We want a mean nearest-neighbour distance of 2.3659 Å for HfNbCo4Si4 (Cmmm), within 0.0010 Å. The setting to change is the biaxial strain in the (010) plane. All runs are PBE calculations in VASP. We can only run the calculation at 0, +0.8, +1.6 and +2.4 %. No other settings are available.

The first run, at 0 %, gives 2.3510 Å. The last run gives a value that is too low. The next setting follows from the fact that stretching a crystal usually moves its atoms apart. It is +1.6 %, and it gives 2.3655 Å. It is within the tolerance. So two runs were enough to reach the target.